At which biaxial strain in the (001) plane does the Poisson's ratio of Mg3ZnO4 (I4/mmm) reach 0.2213, within 0.0006? I answer this with PBEsol calculations in Quantum ESPRESSO. The settings I can compute are limited to 0, +1.2, +2.4 and +3.6 %.

I start at 0 % and obtain 0.2294. My first run used the setting at one end of the range, and its result came out too high. That leaves only settings on one side, so I ran +2.4 % next, which gives 0.2213. This meets the target within the tolerance, which ends the search after two runs.